For Cd4Se3S (Pmm2), we need the share of Se replaced by Te at which its volume per atom comes to 30.0 Å³ within 0.2 Å³. We find it with Stillinger-Weber runs in LAMMPS. The available settings are 0, 33.3, 66.7 and 100 %, and runs are limited to these.

Starting at 0 %, the calculation yields 26.9 Å³.

Since the opening run used a limiting setting and its value was too low, only one side is left to try. Running 33.3 % next gives 28.4 Å³.

From a straight line through the two latest results, the target should lie near 69 %. The closest setting, 66.7 %, gives 29.9 Å³.

Since this falls within the tolerance, no further run is needed.